Finding the biaxial strain in the (11-20) plane that gives ZrRuC (P-62m) the strain normal to the plane I want

Which biaxial strain in the (11-20) plane brings the strain normal to the plane of ZrRuC (P-62m) to -1.8 %, within 0.2 %, can be answered with PBE calculations in Quantum ESPRESSO, and that is what was done here. Keep in mind that the available settings are limited to -2.4, -1.2, +1.2 and +2.4 %.

A first calculation at -2.4 % comes out at 2.2 %. At this point the result is too high. We know that a crystal that is stretched in a plane usually gets thinner across it, so the search moves to +1.2 %, and that run gives -0.9 %. Drawing a straight line through the two most recent points puts the target near +2.2 %, so the next run is at +2.4 %, the closest setting available, and it yields -1.7 %. This is close enough to the target of -1.8 %, and the search ends after three runs.

For reference, here are all the runs described above, in the order I made them:

| strain (%) | normal strain (%) |
|---|---|
| -2.4 | 2.2 |
| 1.2 | -0.9 |
| 2.4 | -1.7 |